I tried to determine the biaxial strain in the (11-20) plane at which Si6SnC7 (R3m) reaches a volume per atom of 11.50 Å³, allowing a deviation of 0.03 Å³. All runs were done with MACE-MPA-0 in MACE. Only -2, -1, 0, +1 and +2 % could be used as settings in my runs.

I began with a run at -1 %, which gave 11.14 Å³. The value so far was too low. Since stretching a crystal usually gives it more volume, I moved to 0 %, which gave 11.31 Å³. Using the last two runs for a linear estimate, I expected the target at roughly +1.1 %. At +1 %, the closest setting I had, the result was 11.48 Å³. Because this result is within the tolerance of the target, I did not need any further runs.

I have collected every run in the following table, keeping the order in which they were done.

\begin{tabular}{lr}
\hline
strain (\%) & volume per atom (Å³) \\
\hline
-1 & 11.14 \\
0 & 11.31 \\
1 & 11.48 \\
\hline
\end{tabular}